Which of 9 crystals that contain indium has a minimum direct gap of 1.0 eV, within 0.1 eV? We calculate the minimum direct gap one candidate at a time with r2SCAN in GPAW 26.7.0. The table lists the volume per atom for each candidate, taken from earlier calculations.

| candidate | structure | volume per atom (Å³) |
|---|---|---|
| Y2ScInN4 | P2/m | 13.295 |
| Cs2InAgF6 | Fm-3m | 18.575 |
| In3SbP2 | I-4m2 | 28.509 |
| InAgI2 | I4/mcm | 33.891 |
| InBSbAs | P3m1 | 22.977 |
| Al2InAsP2 | I-4m2 | 22.960 |
| Y2ScInN4 | I-4m2 | 13.368 |
| InF | rock salt | 20.509 |
| GaInCu2O4 | P-3m1 | 12.327 |

Candidates are chosen using a trend seen in earlier results for crystals that contain indium. Those with a larger volume per atom mostly show a smaller minimum direct gap.

We begin with Y2ScInN4 (P2/m), which gives 1.2 eV. Too high. The next choice is Y2ScInN4 (I-4m2), whose volume per atom of 13.368 Å³ is larger, and its result is 1.2 eV. To bring the value down, the next candidate has a larger volume per atom. This is InF at 20.509 Å³, giving 1.1 eV. This crystal falls within the tolerance and is therefore the match. The search took three runs.